**Tuning the minimum optical phonon frequency of ThB6 (Pm-3m) by biaxial strain in the (001) plane**

At what biaxial strain in the (001) plane does ThB6 (Pm-3m) have a minimum optical phonon frequency of 186.34 cm⁻¹, to within 1.00 cm⁻¹? I find out with calculations in the unnamed plane-wave code, using PBEsol. I can only run calculations at the following settings: -1.6, -0.8, 0, +0.8 and +1.6 %.

The run at 0 % comes first and gives 182.21 cm⁻¹. That is too low, and one run does not show which way to go, so I make a second run at -1.6 %. It gives 189.76 cm⁻¹. A linear estimate from the last two runs puts the target near -0.88 %. I run at -0.8 %, the closest available setting, and get 185.98 cm⁻¹. The result falls inside the tolerance, and I stop the search at this point.

The table below gathers every run from this entry, in the order I carried them out.

| strain (%) | min. optical phonon at Γ (cm⁻¹) |
|---|---|
| 0 | 182.21 |
| -1.6 | 189.76 |
| -0.8 | 185.98 |